The task is to find the pressure that brings the maximum zone-centre phonon frequency without LO shift of ZrTiN2 (P4/mmm) to 576 cm⁻¹, within 1 cm⁻¹. Each run is an r2SCAN calculation in VASP. Only the settings 0, 1.5, 3 and 6 GPa are open to us.

The first run, at 0 GPa, gives 565 cm⁻¹. The search starts at the edge of the range of settings. That first value is already too low. So every remaining candidate lies on one side. Next comes 3 GPa. The result is 576 cm⁻¹. This falls within the tolerance. No further runs are needed.